Biaxial strain in the (001) plane as a control on the density of GeSe2 (I-42d)

At which biaxial strain in the (001) plane does the density of GeSe2 (I-42d) come to 4.166 g/cm³, within 0.005 g/cm³? Calculations with PET-OMat-S in UPET are used to answer this. Runs are possible at 0, +0.8, +1.6 and +2.4 % only, so the answer has to be one of these settings.

Starting at 0 %, the calculation gives 4.263 g/cm³. It is known that stretching a crystal usually lowers its density. With the current value too high, this points to +1.6 %, and the result there is 4.199 g/cm³. Linear estimation from the last two runs gives about +2.42 %. At +2.4 %, the closest setting available, the result is 4.167 g/cm³. With this value inside the tolerance, the search stops after three runs.